# Finding a crystal with a given gap between filled and empty levels among arsenic-doped crystals that contain oxygen

This example searches among 11 arsenic-doped crystals that contain oxygen. The goal is a gap between filled and empty levels of 1.1 eV, within 0.2 eV. Each run calculates one candidate with HSE06 in the unnamed code. Earlier calculations give the distance to the site's neighbours of each candidate. They are listed below.

\begin{tabular}{lrrr}
\hline
candidate & crystal structure & defect & mean distance to neighbours (Å) \\
\hline
Pt2Bi2O7 & Fd-3m & As-doped, cell of 44 atoms & 2.4857 \\
Ni2SiO4 & spinel & As-doped, cell of 56 atoms & 1.8362 \\
KBi2SbO6 & R3 & As-doped, cell of 40 atoms & 1.8689 \\
ZrSiO4 & I4\_1/a & As-doped, cell of 24 atoms & 2.2444 \\
LaGaS2O & Pbcm & As-doped, cell of 40 atoms & 2.3375 \\
KZn2BBr2O3 & R32 & As-doped, cell of 36 atoms & 2.0313 \\
HfO2 & P2\_1/c & As-doped, cell of 24 atoms & 2.5544 \\
KPH2O4 & Fdd2 & As-doped, cell of 32 atoms & 1.6913 \\
Ca2SnO4 & Pbam & As-doped, cell of 28 atoms & 2.6591 \\
BaSrCa2Sb2O & I4mm & As-doped, cell of 35 atoms & 2.7644 \\
BiSeO & I4/mmm & As-doped, cell of 30 atoms & 2.3131 \\
\hline
\end{tabular}

To choose, we look at earlier results for arsenic-doped crystals that contain oxygen. There, a smaller gap between filled and empty levels mostly goes with a larger distance to the site's neighbours. First we calculate As-doped BaSrCa2Sb2O. This gives 0.0 eV. The value falls short of the target. Next is As-doped HfO2, with a smaller distance to the site's neighbours, namely 2.5544 Å. The calculation gives 1.7 eV. The last two results define a straight line. On it, the target falls at a distance to the site's neighbours of about 2.6285 Å. As-doped Ca2SnO4 comes closest, with 2.6591 Å, and gives 1.2 eV. So this is the crystal we wanted. The search took three runs.